This memo records a search among 13 crystals of space group Pmm2 that contain nitrogen for a transverse speed of sound of 2.30 km/s within 0.09 km/s, calculating one candidate at a time with MACE-MPA-0 in MACE 0.3.16.

For each candidate, volume per atom is already available from earlier calculations:

| candidate | volume per atom (Å³) |
|---|---|
| CrMoN2 | 9.10 |
| ZrHf2VN4 | 11.29 |
| Hf2Ti2CN3 | 10.82 |
| Hf2SeN | 15.85 |
| TaMoN2 | 10.48 |
| TaWCN | 10.57 |
| ScInN2 | 12.21 |
| ZrTiCr2N4 | 9.68 |
| WMoN2 | 9.86 |
| In4SbAsN2 | 22.96 |
| TaVN2 | 9.91 |
| Hf2SN | 14.75 |
| TiMoN2 | 9.82 |

For crystals of space group Pmm2 that contain nitrogen, earlier results show that those with a larger volume per atom mostly have a lower transverse speed of sound. The next candidate is chosen on this basis.

The search starts with WMoN2, which gives 4.03 km/s.

To bring the value down, a crystal with a larger volume per atom is taken: Hf2SeN, at 15.85 Å³. Its result is 2.34 km/s.

This is the crystal sought, and the search ends.